# Screening films that contain gold for a target electron affinity

I was looking for one among 9 films that contain gold with an electron affinity of 5.7 eV, to within 0.1 eV. Each candidate was calculated in turn in the unnamed code using PBE. I started from the mean nearest-neighbour distance values that earlier calculations had produced for the candidates:

| candidate | crystal structure | film | mean nearest-neighbour distance (Å) |
|---|---|---|---|
| K2Au2GeSe4(010) | – | 10 Å, Se at the surface | 2.621 |
| K6Au6Ge3Te4Se8(010) | – | 10 Å, Te at the surface | 2.657 |
| CsAu(110) | CsCl type | 6.2 Å | 3.646 |
| Au4N3F3(100) | C2 | 9.0 Å | 1.984 |
| CsAuBr3(100) | I4/mmm | 4.0 Å | 2.718 |
| AuPS4(100) | I-4 | 9.8 Å | 2.118 |
| BaAu2PbO4(010) | C2/m | 7.6 Å | 2.090 |
| K6Au6Ge3Se8S4(010) | – | 10 Å, S at the surface | 2.568 |
| AuGe2SbTe5(11-20) | P3m1 | 4.3 Å | 2.723 |

In earlier results for films that contain gold, the electron affinity was mostly smaller when the mean nearest-neighbour distance was larger, which I used to pick the next candidate.

The first candidate was CsAu(110), and its electron affinity came out as 2.0 eV. That was too low, so I took a crystal with a smaller mean nearest-neighbour distance next: Au4N3F3(100), with a mean nearest-neighbour distance of 1.984 Å. It gave 5.7 eV. Since that was close enough to 5.7 eV, this crystal was the one sought.